### Searching crystals that contain magnesium for a chosen elastic constant C12

This search goes through 8 crystals that contain magnesium, calculating one elastic constant C12 at a time with PBEsol in VASP 6.6.1, until one comes within 2.0 GPa of 67.7 GPa.

From earlier calculations, the candidates have the following values of formation energy.

```
candidate     structure  formation energy (eV/atom)
SrMg2Bi2          P-3m1                       -0.62
Mg2CdAu         Heusler                       -0.37
Mg3Zn2CdSe6        P3m1                       -0.90
MgHgSe2             R3m                       -0.70
Mg3Sb        Cu3Au type                       -0.19
MgZn3Se4          I-42m                       -0.79
CaMgZnO3           P3m1                       -2.28
MgAg2C2O6           R-3                       -1.36
```

For crystals that contain magnesium, a higher formation energy has mostly gone together with a lower elastic constant C12 in earlier results, and this helps us decide which candidate to try.

1. We begin with CaMgZnO3. Its elastic constant C12 comes out as 89.2 GPa.
2. Too high. The next choice is MgAg2C2O6, with a higher formation energy of -1.36 eV/atom, and it yields 78.5 GPa.
3. The linear estimate from the last two results is a formation energy of about -0.43 eV/atom. The closest remaining candidate is Mg2CdAu, with -0.37 eV/atom, and it yields 67.3 GPa.

With a result this close to 67.7 GPa, this crystal is the answer, found after three runs.